Search over biaxial strain in the (001) plane for a target mean nearest-neighbour distance in BaSrZr2O6 (P4/mmm)

Goal: a mean nearest-neighbour distance of 2.2722 Å (within 0.0010 Å) for BaSrZr2O6 (P4/mmm), reached by changing the biaxial strain in the (001) plane. Calculations were done with r2SCAN in VASP 6.6.1. Calculations could be set up at 0, +1.2, +2.4 and +3.6 % and at no other settings.

A first run was made at 0 % and gave 2.2530 Å. Because stretching a crystal usually moves its atoms apart and the last result was too low, the next setting followed directly: +2.4 %. Its run gave 2.2722 Å. It lay within the tolerance, and the search stopped there.